We are looking for a crystal with a lattice parameter a of 6.9879 Å, give or take 0.1000 Å, among 9 crystals with the rock-salt structure. Each candidate is calculated in turn with r2SCAN+D4, using the unnamed plane-wave code. Each candidate's mean atomic mass is already on hand and is given in the table below.

| candidate | mean atomic mass (u) |
|---|---|
| KCl | 37.27 |
| AgCl | 71.66 |
| MgO | 20.15 |
| RbCl | 60.46 |
| GaN | 41.87 |
| CsCl | 84.18 |
| SrO | 51.81 |
| CaO | 28.04 |
| LaSb | 130.34 |

Previous results suggest that, for crystals with the rock-salt structure, the lattice parameter a is mostly larger where the mean atomic mass is higher. Candidates are picked with this in mind. Starting with KCl: 6.2690 Å. Below target, hence a candidate with a higher mean atomic mass: RbCl, with 60.46 u, giving 6.5900 Å. On a straight line through the last two results, the target would lie at a mean atomic mass of roughly 89.21 u. Among the remaining candidates CsCl comes closest, with 84.18 u. It gives 6.9788 Å. That is the one. Three runs in all.